The pressure is sought at which PtSn3Se2S6 (Cm) has a lattice parameter c of 6.3547 Å, to within 0.0020 Å. The lattice parameter c is calculated with PBE+D3(BJ) using VASP 6.6.1. Calculations are available only at the following settings: 0, 1, 2 and 3 GPa.

A first calculation at 2 GPa gives 6.3394 Å. It is known that pressure usually shortens the lattice parameters. As the value was too low, the search moved to 0 GPa, and the result was 6.3707 Å. Linear estimation from the last two runs places the target near 1.0 GPa. The closest available setting, 1 GPa, gives 6.3545 Å. This lies within the tolerance of the target value, and the search ends here.